This example shows how to search 9 crystals that contain silicon for a minimum direct gap of 7.84 eV, to within 0.30 eV, by calculating the minimum direct gap of one candidate at a time with HSEsol in VASP 6.6.1. Before these calculations, the crystal structures were relaxed with a different method, PBE.

The mean atomic mass is already known for all the candidates. It is listed below.

```
candidate      structure  mean atomic mass (u)
W2MoSi6             C222                 70.24
TiNiSi      half-Heusler                 44.88
SiO2              P6_222                 20.03
SiO2              P3_221                 20.03
K2SiO3              C2/c                 25.71
NaLiSi2             Imm2                 21.52
BaZrSi3O9          P-6c2                 32.63
ZnSiN2              P3m1                 30.37
W2MoSi4Ge2            C2                 80.14
```

For crystals that contain silicon, earlier results suggest that the minimum direct gap is mostly smaller where the mean atomic mass is higher. This is our guide in choosing the next candidate. We begin with W2MoSi6, which gives a minimum direct gap of 0.99 eV. We are below the target, so we go to SiO2 (P3_221), whose mean atomic mass is lower at 20.03 u. This gives 7.64 eV. The result is near enough to 7.84 eV, and this crystal is the one we wanted.